# Selecting crystals that contain nickel by formation energy

Among 11 crystals that contain nickel, one with a formation energy of -0.983 eV/atom within 0.030 eV/atom is sought. PW91 calculations in SIESTA treat one candidate at a time.

Earlier calculations provide the mean nearest-neighbour distance for all candidates, as shown here.

| candidate | structure | mean nearest-neighbour distance (Å) |
|---|---|---|
| Al3Ni2 | P-3m1 | 2.45 |
| GaNiCuPd | F-43m | 2.57 |
| Li2NiAuO4 | I-4m2 | 2.04 |
| NiCuPdSn | F-43m | 2.68 |
| FeNi | CsCl type | 2.48 |
| Ni2AuSn | Amm2 | 2.67 |
| Ni3Cu3Sn2 | R-3m | 2.60 |
| Co3NiSi3Ge | Pm | 2.30 |
| ZrCoNi2Si4 | Pm | 2.35 |
| Ni3Pd | Cmmm | 2.56 |
| NiW | P4/mmm | 2.67 |

In earlier results for crystals that contain nickel, those whose mean nearest-neighbour distance is larger mostly have a higher formation energy. The selection follows this rule, restricted to crystals that contain nickel.

The first candidate is GaNiCuPd, with a formation energy of -0.300 eV/atom. Above target, so a smaller mean nearest-neighbour distance is needed. Co3NiSi3Ge, at 2.30 Å, gives -0.393 eV/atom. This is too high, so a crystal with a smaller mean nearest-neighbour distance is next: Li2NiAuO4, with 2.04 Å. It gives -0.991 eV/atom. This crystal is the one sought, and the search ends after three runs.